**Choosing the share of Zr replaced by Hf for a set lattice parameter a in ZrAl3 (I4/mmm)**

The task is to find the share of Zr replaced by Hf at which ZrAl3 (I4/mmm) has a lattice parameter a of 3.9858 Å, within 0.0006 Å. The calculations use MACE-MPA-0 in MACE 0.3.16. The available settings are limited to 0, 25, 50, 75 and 100 %.

The first run, at 50 %, gives 3.9886 Å.

The result lies above the target. The direction is not yet known from a single run. A second run at 75 % gives 3.9860 Å.

This lies within the tolerance. The search ends after two runs.